To find which of 10 crystals that contain gallium has a mean nearest-neighbour distance of 2.1256 Å within 0.0200 Å, candidates are calculated one at a time with PBEsol in VASP 6.6.1.

The mean atomic mass of each candidate is already known and is listed below:

\begin{tabular}{lrr}
\hline
candidate & structure & mean atomic mass (u) \\
\hline
Sc2GaN3 & I4/mmm & 33.61 \\
La2Ga11In & Cm & 82.83 \\
Mn2GaCo4Sn & R-3m & 66.76 \\
GaSi11 & Cm & 31.55 \\
GaAs & NiAs type & 72.32 \\
GaSe & zinc blende & 74.35 \\
AlGa3As2N2 & Pm & 51.75 \\
Ga4SbAs3 & Cmc2\_1 & 78.18 \\
Ga2BAsP2 & I-4m2 & 47.85 \\
MnGa & CsCl type & 62.33 \\
\hline
\end{tabular}

For crystals that contain gallium, earlier results suggest that the mean nearest-neighbour distance is mostly larger where the mean atomic mass is higher. The choice of candidates follows this trend. The calculation for La2Ga11In, the first candidate, gives 2.6057 Å. Since the value is too high, the search turns to a lower mean atomic mass, choosing AlGa3As2N2 (51.75 u). It gives 2.0734 Å. The value falls short of the target. Next is MnGa, which has a higher mean atomic mass (62.33 u), and it gives 2.5820 Å. The search ended without a match. Judging by the results so far and the rule that guided the search, the wanted crystal should have a mean atomic mass between 51.75 u and 62.33 u, but none of the untried candidates falls in that range. The closest result was that of AlGa3As2N2, at 2.0734 Å.